Calculations with PET-OMAD-S in UPET 0.3.1 are used to track down the share of Ag replaced by Cu at which the mean nearest-neighbour distance of ScAg (CsCl type) comes to 2.93 Å, allowing a margin of 0.01 Å. Runs are available at 0, 25, 50, 75 and 100 % and at no other settings.

To begin with, a run at 25 % gives 2.89 Å. That is too low, but a single run does not reveal which way to go, so a second run follows at 0 %. It gives 2.93 Å. That is within the tolerance, so the search ends there, after two runs.